Which of 15 crystals that contain oxygen has a Young's modulus of 168.7 GPa, within 7.0 GPa? The Young's modulus is calculated for one candidate at a time with SevenNet-0 in SevenNet. For each candidate, the formation energy is known from earlier calculations. The values follow.

| candidate | structure | formation energy (eV/atom) |
|---|---|---|
| TiSiO4 | I4_1md | -2.779 |
| ScZnAlO4 | R3m | -2.777 |
| BaSrTiNbO6 | P4mm | -2.980 |
| HfSnO4 | Cmmm | -2.630 |
| TaBi2SbO8 | Cm | -1.836 |
| SiGe2SnO8 | C2 | -1.876 |
| TiO2 | I4_1/amd | -3.092 |
| HfTa2NbO8 | Pmmm | -2.799 |
| CaTi2SnO6 | Fm-3m | -2.669 |
| ZnAgAsO4 | I-4 | -1.106 |
| ZrHfGe2O8 | P2 | -2.491 |
| Sr2NbRuO6 | P4/mmm | -2.356 |
| Ba3TiTa2O9 | P-3m1 | -3.026 |
| MgGeO2 | R-3m | -1.573 |
| NaLaTi2O6 | P4/mmm | -3.078 |

For crystals that contain oxygen, the Young's modulus mostly falls as the formation energy rises. Earlier results show this. The choice of the next candidate follows it.

1. The search starts with TaBi2SbO8. The result is 120.0 GPa.
2. The value falls short. Moving to a lower formation energy, the next candidate is Sr2NbRuO6 (-2.356 eV/atom). It gives 165.4 GPa.

That is close enough to 168.7 GPa. This crystal is the one looked for.